# Searching crystals with the rock-salt structure for a wanted volume per atom

Using RPBE in the unnamed plane-wave code, candidates among 11 crystals with the rock-salt structure are calculated one by one until one has a volume per atom within 0.80 Å³ of 11.50 Å³.

The mean atomic mass of each candidate is already known:

| candidate | mean atomic mass (u) |
|---|---|
| NbCu | 78.23 |
| InTe | 121.21 |
| BaO | 76.66 |
| PbSe | 143.09 |
| CdO | 64.20 |
| CuS | 47.80 |
| GeSe | 75.80 |
| LaTe | 133.25 |
| HfN | 96.25 |
| MgO | 20.15 |
| MnO | 35.47 |

Since earlier results for crystals with the rock-salt structure mostly pair a higher mean atomic mass with a larger volume per atom, this trend directs the search.

The search begins with NbCu, which gives 17.21 Å³.

To bring the value down, CuS is taken next, since its mean atomic mass is lower (47.80 u). The result is 15.11 Å³.

Too high. Next is MnO, chosen for its lower mean atomic mass of 35.47 u, and it gives 11.56 Å³.

Match found. The search is complete after three runs.